Screening crystals of three elements for a target effective hole mass

Among 15 crystals of three elements, we look for one whose effective hole mass lies within 0.03 mₑ of 0.63 mₑ. The calculations use VASP 6.6.1 at the PBE level, one candidate at a time. The band gap of each candidate is known from earlier calculations and is listed below.

```
candidate  structure  band gap (eV)
ZrTiO4          R-3m            1.5
Al4InN5          R3m            1.3
Ag2ICl          R-3m            0.6
Mg6HgS7         R-3m            0.9
V3Al3N8         R-3m            0.3
HfAu2S3           Cc            2.1
YAl5N6          P3m1            2.5
ScB3N4         P-43m            2.9
Mg2SnSe3        Immm            0.7
SrCaSn          Pnma            0.3
Na2LiS3         Amm2            0.6
LaAgTe2         R-3m            1.2
Ga2InP3         Imm2            1.0
Al4InP5          R3m            1.2
GeSnC2        P6_3mc            1.2
```

The search draws on a trend seen in earlier results for crystals of three elements, where a larger band gap mostly comes with a larger effective hole mass. The search starts with GeSnC2. Its effective hole mass comes out at 0.32 mₑ. The result lies below the target. We therefore move to a larger band gap and try ZrTiO4 (1.5 eV), which gives 0.65 mₑ. This is the crystal the search was looking for, so it ends here.